Target: a minimum direct gap of 1.0 eV, within 0.1 eV, among 11 crystals of four elements. Candidates are run one by one with vdW-DF-cx in SIESTA. Earlier calculations give the following mean nearest-neighbour distance for the candidates.

```
candidate           mean nearest-neighbour distance (Å)
Na2HfSnO4 (Cm)                                   2.1322
GaIn3Se3S (P3m1)                                 2.6049
Rb2NaRhF6 (Fm-3m)                                2.2236
BeCdSeS (P3m1)                                   2.2909
La3Si2N3O4 (Immm)                                2.0988
BaSrHf2O6 (P4/mmm)                               2.2329
Al2InSbAs2 (P3m1)                                2.5359
KAl2TlH8 (Cmmm)                                  1.9149
La2AlInO6 (R-3)                                  2.0399
AlInPCl (R3m)                                    2.6019
WMo2Te4Se2 (P3m1)                                2.6808
```

Among crystals of four elements, a larger mean nearest-neighbour distance has mostly gone with a smaller minimum direct gap in earlier results, and the choice follows this.

First: La3Si2N3O4, with a minimum direct gap of 1.5 eV. Above the target. A larger mean nearest-neighbour distance is tried with Rb2NaRhF6 (2.2236 Å), which gives 1.9 eV. For Rb2NaRhF6, the result moved away from the target. Mean nearest-neighbour distance does not tell the whole story, so the search continues. Being too high, the value calls for a larger mean nearest-neighbour distance. For BeCdSeS, with 2.2909 Å, the result is 1.0 eV. The match to 1.0 eV identifies this crystal as the one sought. Three runs were made in all.